### Picking a crystal by its electron affinity: a look at films with (100) faces that contain oxygen

Among 10 films with (100) faces that contain oxygen, we calculate the electron affinity of one candidate at a time with HSE06@PBE in GPAW, looking for one within 0.2 eV of 1.5 eV. For the geometry, an earlier relaxation with PBE was used.

The band gap of every candidate is known from previous calculations. Here they are:

```
candidate       crystal structure    film  band gap (eV)
AlGaTeO6(100)             P-42_1m   4.6 Å            3.5
PbSbBrO2(100)                I4mm   5.9 Å            2.0
LaAl2BiO6(100)              I-42m  10.7 Å            3.8
KClO3(100)                   Pnma   6.9 Å            6.9
Mg3ZnO4(100)               I4/mmm  10.7 Å            4.0
ZrHfO4(100)                  Cmmm  13.8 Å            5.6
Ga2O3(100)                   C2/m  18.2 Å            3.7
ZrO2(100)                P4_2/mnm   7.4 Å            5.4
Si3GeO8(100)                 Cmmm   9.1 Å            4.8
HfGeO4(100)                  Cmmm   9.9 Å            2.2
```

Previous results give us a rule of thumb for films with (100) faces that contain oxygen. When their band gap is larger, their electron affinity is mostly smaller, and this guides the choice.

The search begins with HfGeO4(100), giving 6.7 eV. That is too high, so the next pick has a larger band gap: KClO3(100), at 6.9 eV. It gives 0.8 eV. The value lies below the target. A crystal with a smaller band gap should help, so ZrO2(100) (5.4 eV) is next, giving 3.2 eV. The result is above the target, so we turn to a crystal with a larger band gap, namely ZrHfO4(100) (5.6 eV), which gives 2.9 eV. Here the search runs out of options. The results and the rule behind the search agree that the band gap should lie between 5.6 eV and 6.9 eV, and no candidate we have not yet tried comes within those bounds. For comparison, KClO3(100) got closest, at 0.8 eV.